At which shear strain between [001] and [100] does the minimum optical phonon frequency of NiRu (P4/mmm) come to 181.6 cm⁻¹, within 1.0 cm⁻¹? This is determined by calculations with r2SCAN in VASP 6.6.1. Runs can only be made at the following settings: 0, +1.5, +3 and +4.5 %.

Run 1 at 0 %: 185.2 cm⁻¹. Setting +3 % was chosen next. The first run, at the end of the available range, had given a value above the target, which leaves only settings on one side. The run with +3 % gives 175.0 cm⁻¹. By a linear estimate the target lies at about +1.1 %. The nearest setting, +1.5 %, is run next and gives 182.0 cm⁻¹. This meets the target: at +1.5 % the value is 182.0 cm⁻¹, after three runs.